### A crystal with a chosen density of states near the Fermi level among crystals that contain oxygen

Using RPBE+U in VASP, the density of states near the Fermi level was calculated for one candidate at a time, to find which of 10 crystals that contain oxygen reaches 0.09 states/eV per atom, within 0.02 states/eV per atom. The crystal structures were relaxed beforehand with PBEsol, a different method from the one used for the values here.

For each candidate the mean atomic mass is already known. It is listed here.

\begin{tabular}{lr}
\hline
candidate & mean atomic mass (u) \\
\hline
HfWO4 (I-4m2) & 71.1 \\
Ba2CoHgO4 (P4/mmm) & 74.8 \\
Ba2CuHgO4 (P4/mmm) & 75.3 \\
CrSnO3 (R3c) & 43.7 \\
HfVO4 (I-4m2) & 48.9 \\
Sr2TiNbO6 (Fm-3m) & 41.2 \\
Ba2MnHgO4 (P4/mmm) & 74.3 \\
TiBO3 (R-3c) & 21.3 \\
Ba2CdHgO4 (P4/mmm) & 81.5 \\
Ba2FeHgO4 (P4/mmm) & 74.4 \\
\hline
\end{tabular}

Earlier results for crystals that contain oxygen show that those with a higher mean atomic mass mostly have a lower density of states near the Fermi level. This guides the choice of the next candidate. The search begins with Ba2MnHgO4, which gives 0.14 states/eV per atom. Above the target, so the search turns to a higher mean atomic mass. For Ba2CuHgO4, with a mean atomic mass of 75.3 u, the result is 0.09 states/eV per atom. That settles it. This crystal is the one looked for, after two runs in total.